The target was a volume per atom of 11.5 Å³, with a tolerance of 0.7 Å³, and the candidates were 11 crystals that contain germanium. Each run used PET-OMat-S+D3(BJ) in UPET and covered a single candidate.

We already had the mean atomic mass for all candidates, as shown in the table.

```
candidate	mean atomic mass (u)
Si3Ge6Sn5 (R3m)	79.54
GeSiC2 (P3m1)	31.18
GeSe2 (C2/c)	76.86
Mg2GeSnN4 (Pc)	37.00
Cu2GeCl6 (R-3)	45.82
Ga4GeO8 (C2/m)	36.89
Ge3Bi2O9 (P6_3/m)	55.70
SiGe5N8 (R-3m)	35.95
Ge3Sn3N8 (R3)	49.01
SiGeP2 (Cm)	40.67
Mg2GeO4 (spinel)	26.46
```

Earlier data on crystals that contain germanium showed a higher mean atomic mass mostly paired with a larger volume per atom. The next candidate was chosen with this in mind. The first candidate was Ge3Bi2O9, whose volume per atom came out as 15.1 Å³. Since the last result was too high, a candidate with a lower mean atomic mass was taken. For Cu2GeCl6 (45.82 u), 21.2 Å³ was obtained. The calculation for Cu2GeCl6 moved the result away from the target. The rule of thumb had not held here, so mean atomic mass could not be the whole story, and we went on. Being too high, the result led to the choice of Mg2GeO4, a crystal with a lower mean atomic mass of 26.46 u, which yielded 10.2 Å³. From the last two results, a linear estimate gave a mean atomic mass of about 28.75 u. Of those not yet calculated, GeSiC2 was nearest at 31.18 u. It gave 11.1 Å³. With the value inside the tolerance around the target of 11.5 Å³, this crystal was the answer, found after four runs.